The question here is at which biaxial strain in its plane the film height of WS2 (single layer) reaches 3.429 Å, within 0.007 Å. We answer it with GFN1-xTB calculations in tblite. Only a fixed set of settings is available for runs, namely -2, -1, 0, +1 and +2 %.

Our first run is at 0 %, with a result of 3.463 Å. That is too high, and from one run we cannot tell which way to go, so the second run is at +2 %. It gives 3.408 Å.

Drawing a straight line through the last two results puts the target near +1.2 %. We run the closest setting, +1 %, and get 3.441 Å. No setting hits the target here. +1 % and +2 % sit next to each other and their results bracket 3.429 Å, yet both miss the tolerance. The nearest one is +1 %, at 3.441 Å, and interpolating linearly between them puts the target at roughly +1.4 %.